The question is at which strain along [110] under uniaxial stress the volume per atom of AlInP2 (P-4m2) reaches 23.341 Å³, within 0.010 Å³. This can be answered with calculations using PBE in GPAW. Of all the settings one might want, only -1.6, -0.8, 0, +0.8 and +1.6 % can actually be computed.

The first calculation is at 0 % and yields 23.403 Å³. Here it helps to recall that stretching a crystal usually gives it more volume. The value is currently too high, so the next run uses -0.8 % and gives 23.344 Å³. That falls within the tolerance around the target, which ends the search.